Target: ionisation energy of 8.91 eV, tolerance 0.08 eV. Candidates: 13 sheets that contain chlorine. Method: HSE06. Program: VASP. Calculations are made one candidate at a time. The crystal structures were relaxed beforehand with PBE+D3(BJ). Earlier calculations give the following values of band gap for the candidates.

| candidate | form | band gap (eV) |
|---|---|---|
| MgCdBr2Cl2 | single layer | 4.92 |
| CdCl2 | parallel, Cl over Cd | 5.18 |
| YScCl6 | single layer | 5.75 |
| CuTe2Cl | 2 layers | 1.41 |
| ZrNCl | single layer | 2.94 |
| Al2Cu2Bi2S3Cl8 | 2 layers | 2.26 |
| HfTiN2Cl2 | single layer | 2.20 |
| InClO | single layer | 4.14 |
| MgZnCl4 | single layer | 6.15 |
| AlCl3 | 2 layers | 6.80 |
| LiBiCl4 | 2 layers | 3.80 |
| Mg2BrCl3 | single layer | 6.92 |
| CuCl | single layer | 4.10 |

Earlier results for sheets that contain chlorine show that those with a larger band gap mostly have a higher ionisation energy. This guides the choice of candidates. The search begins with InClO, which gives 8.72 eV. To raise the result, MgCdBr2Cl2 is chosen, whose band gap is larger (4.92 eV). Its value is 8.12 eV. The result for MgCdBr2Cl2 moved away from the target, contrary to the rule of thumb. Band gap therefore does not determine the outcome alone. The search continues. To raise the result, MgZnCl4 is chosen, whose band gap is larger (6.15 eV). Its value is 8.90 eV. The result agrees with the target of 8.91 eV within the tolerance. This crystal is therefore the one sought, found after three runs.